For Cr2TeO6 (P4_2/mnm), the question is which biaxial strain in the (001) plane yields a mean nearest-neighbour distance of 1.969 Å within 0.001 Å. Calculations with MACE-MPA-0, carried out in MACE, provide the answer. No settings other than -0.75, 0, +0.75 and +1.5 % were considered in the runs.

The search opens with a run at 0 %, which gives 1.963 Å.

The current value is too low, and the physics offers a clear guide here: stretching a crystal usually moves its atoms apart. Following this, the search turns to +1.5 %, where the value is 1.970 Å.

This meets the target of 1.969 Å within the tolerance, which concludes the search after two runs.